Problem: find one of 9 sheets that contain bismuth with an ionisation energy of 6.1 eV, allowing 0.1 eV. Calculations use SCAN in VASP 6.6.1, one candidate at a time.

From earlier calculations, the candidates have the following mean nearest-neighbour distance:

| candidate | mean nearest-neighbour distance (Å) |
|---|---|
| BiSbTe2Se | 2.992 |
| Bi2Se3 | 2.902 |
| BiSbTe2S | 2.950 |
| BiSbS3 | 2.741 |
| Bi2S3 | 2.781 |
| BiSbTeSe2 | 2.906 |
| GeBi2Te4 | 3.028 |
| Bi2Sb2Te4SeS | 2.964 |
| PbBi2Se4 | 2.940 |

Earlier results for sheets that contain bismuth show that those with a larger mean nearest-neighbour distance mostly have a lower ionisation energy. This guides the choice of the next candidate.

Start with Bi2Sb2Te4SeS. The result is 5.3 eV. The result is below target, so a smaller mean nearest-neighbour distance is called for. Bi2Se3 has 2.902 Å and comes out at 6.2 eV. The result meets the target of 6.1 eV, so this is the crystal that was looked for.